## The biaxial strain in the (0001) plane that gives GaIn3Se4 (P3m1) a chosen density

At which biaxial strain in the (0001) plane does the density of GaIn3Se4 (P3m1) reach 5.33 g/cm³? A deviation of 0.02 g/cm³ is allowed. The runs use PBE+D3(BJ) in GPAW 26.7.0. The settings at which a calculation may be performed are restricted to -2, -1, 0, +1 and +2 %.

Start at 0 %. The result is 5.41 g/cm³. So far the result was too high. It is known that stretching a crystal usually lowers its density. That pointed to +2 % as the next setting. The run gave 5.27 g/cm³. The last two runs give a straight line. That line hits the target at roughly +1.1 %. So the next run is at +1 %. It yields 5.34 g/cm³. This result is within the tolerance. In total the search used three runs.